At what biaxial strain in the (100) plane does the strain normal to the plane of InAlSb2 (Pmn2_1) reach 0.482 %, within 0.100 %? Calculations with PBE in CP2K are used to answer this. The available settings are limited to -1.5, -0.75, +0.75 and +1.5 %.

We start at +1.5 %, which gives -0.877 %. It is known that a crystal that is stretched in a plane usually gets thinner across it. With the value so far too low, the search moves to -0.75 %, which yields 0.492 %. With this result inside the tolerance, the search is complete after two runs. By interpolation, the setting for exactly 0.482 % is about -0.734 %.